Finding the share of Hf replaced by Ti that gives ZrHf3O8 (P-42m) the wanted mean nearest-neighbour distance

We searched for the share of Hf replaced by Ti that brings the mean nearest-neighbour distance of ZrHf3O8 (P-42m) to 1.9187 Å within 0.0040 Å, calculating each setting with PBEsol in VASP 6.6.1. Calculations are available only at 0, 33.3, 66.7 and 100 %, so the answer is limited to these settings.

A first calculation at 33.3 % yields 1.9888 Å. Since the value is too high and one run cannot tell which way to go, we checked 0 % as well and found 2.0567 Å.

A linear estimate from the last two runs points to about 68 %. We used 66.7 %, as near to this as possible, and found 1.9169 Å. That is close enough to the target, 1.9187 Å, and the search stops here after three runs.

The table below lists all runs described above, in the order in which they were made.

```
share replaced (%)  mean nearest-neighbour distance (Å)
33.3                                             1.9888
0                                                2.0567
66.7                                             1.9169
```